This search asks which of 10 crystals of space group P4mm that contain oxygen has a density of 5.5 g/cm³, within 0.1 g/cm³. We calculate the density with SevenNet-0 in SevenNet, one candidate at a time. The mean atomic mass is available in advance for every candidate and appears in the table below.

```json
[
  {"candidate": "LiSnO3", "mean atomic mass (u)": 34.7},
  {"candidate": "CrMoO6", "mean atomic mass (u)": 30.5},
  {"candidate": "LiTaO3", "mean atomic mass (u)": 47.2},
  {"candidate": "La2SnPbO2", "mean atomic mass (u)": 106.0},
  {"candidate": "TaNbAs2O10", "mean atomic mass (u)": 41.7},
  {"candidate": "W3MoO12", "mean atomic mass (u)": 52.5},
  {"candidate": "ZrTiPb2O6", "mean atomic mass (u)": 64.9},
  {"candidate": "SrCaTiSnO6", "mean atomic mass (u)": 39.0},
  {"candidate": "K3TaNb2O9", "mean atomic mass (u)": 41.9},
  {"candidate": "CaYCuAgO5", "mean atomic mass (u)": 42.3}
]
```

Among crystals of space group P4mm that contain oxygen, a higher mean atomic mass mostly goes with a higher density, according to earlier results. The search uses this to pick candidates.

1. ZrTiPb2O6 comes first and gives a density of 7.5 g/cm³.
2. Too high, so we choose CrMoO6, whose mean atomic mass is lower at 30.5 u. Its result is 3.4 g/cm³.
3. A linear estimate from the last two results places the target near a mean atomic mass of 48.1 u. The closest remaining candidate is LiTaO3, at 47.2 u, which yields 6.2 g/cm³.
4. A linear estimate through the last two results gives a mean atomic mass of about 43.0 u for the target. CaYCuAgO5, at 42.3 u, comes closest among those left and yields 5.1 g/cm³.

The results so far and the search rule suggest that the wanted crystal should have a mean atomic mass between 42.3 u and 47.2 u. No untried candidate falls in this range, so the search stops here. Across four runs, the closest value is 5.1 g/cm³, for CaYCuAgO5.